Goal: a Debye temperature of 173.49 K, to within 10.00 K. The candidates are 14 crystals that contain zinc. PET-OMAD-S calculations in UPET are run for one at a time.

Each candidate has a known volume per atom. These values come from earlier calculations and are listed below.

| candidate | volume per atom (Å³) |
|---|---|
| Zn5CdTe3S3 (P3m1) | 24.333 |
| Zn4CdS5 (I-4m2) | 20.234 |
| ZnCd3Te3Se (R3m) | 31.034 |
| Y2ZnHg (Heusler) | 23.347 |
| MgZn4S5 (R3m) | 19.856 |
| ZnCd3TeSe2S (Amm2) | 27.148 |
| ZnSnAs2 (I-42d) | 25.062 |
| ZnGeN2 (R-3m) | 9.467 |
| MgZnSe2 (Cm) | 24.233 |
| LiZnH2 (P4/mmm) | 8.960 |
| ZrZnIr2 (Heusler) | 15.359 |
| ZnCd4Se4S (Cm) | 26.115 |
| ZnGeN2 (R3m) | 11.496 |
| Zn6Te4SeS (C222) | 25.454 |

For crystals that contain zinc, earlier results help. When the volume per atom is larger, the Debye temperature is mostly lower. The choice follows this trend. The first candidate is Zn6Te4SeS. Its Debye temperature comes out at 241.99 K. Too high. We move to a larger volume per atom and pick ZnCd3TeSe2S (27.148 Å³). The result is 194.87 K. That is too high. So a crystal with a larger volume per atom comes next: ZnCd3Te3Se, whose volume per atom is 31.034 Å³. It gives 175.38 K. It meets the tolerance. This crystal is the answer, found after three runs.